We want the biaxial strain in the (001) plane at which TaTe4 (P4/mcc) has a volume per atom of 28.71 Å³, within 0.09 Å³. To find it, runs are made with PBEsol in VASP 6.6.1. The choice of settings is limited to -3.6, -2.4, -1.2 and 0 %, and no further values can be calculated.

A first calculation at -2.4 % yields 27.54 Å³.
As things stand the result is too low. We know that stretching a crystal usually gives it more volume, and this points towards -1.2 %. That setting gives 28.14 Å³.
The last two points, joined by a straight line, reach the target at about -0.1 %. The closest available setting, 0 %, gives 28.75 Å³.
That is close enough to the target to count, and the search ends here.